# Tuning the volume per atom of Ir (fcc) through the strain along [001] under uniaxial stress

To find the strain along [001] under uniaxial stress for which the volume per atom of Ir (fcc) equals 14.19 Å³ within 0.01 Å³, we run a series of PBEsol+SOC calculations in VASP 6.6.1. The choice is restricted to the settings 0, +1.2, +2.4 and +3.6 %, since runs are possible at these values only.

A first calculation at 0 % yields 14.12 Å³.

It is well established that stretching a crystal usually gives it more volume. With the current value too low, the sensible next choice is +2.4 %, and it yields 14.27 Å³.

A straight line through the last two runs reaches the target at about +1.1 %. The nearest available setting is +1.2 %, which gives 14.19 Å³.

The result falls within the tolerance, which completes the search in three runs.